**Finding a crystal with a chosen minimum direct gap among crystals that contain magnesium**

Which of 13 crystals that contain magnesium has a minimum direct gap of 1.2 eV, within 0.2 eV? To find out, we calculate the minimum direct gap of one candidate after another with PBEsol in Quantum ESPRESSO 7.5. The following table lists the volume per atom of each candidate, taken from earlier calculations.

| candidate | structure | volume per atom (Å³) |
|---|---|---|
| SrMgSe2 | R-3m | 24.7 |
| Li2MgGeSe4 | I-42m | 23.7 |
| Mg2Cd2HgS5 | R3m | 24.0 |
| MgZn2Te2Se | Imm2 | 27.5 |
| Ba2MgSO6 | Fm-3m | 11.9 |
| Mg5PbSe3S3 | Cm | 25.8 |
| MgGeN2 | R-3m | 9.5 |
| MgSc2GeO6 | P4/mmm | 10.2 |
| MgSiO3 | Pnma | 8.2 |
| MgZnPb3Te5 | Cm | 31.2 |
| MgGeO3 | R-3 | 9.8 |
| MgZn2SeS2 | I-4m2 | 21.3 |
| MgHfB2O6 | R-3 | 9.8 |

Among crystals that contain magnesium, a larger volume per atom has mostly gone together with a smaller minimum direct gap in earlier results. The search uses this as a guide.

The search begins with SrMgSe2. Its calculated minimum direct gap is 2.2 eV. This is too high, so a crystal with a larger volume per atom is next: MgZnPb3Te5, whose volume per atom is 31.2 Å³. It gives 0.5 eV. A straight line through the last two results places the target at a volume per atom of about 28.5 Å³. The closest remaining candidate is MgZn2Te2Se (27.5 Å³), which gives 1.2 eV. This crystal therefore meets the requirement, which completes the search.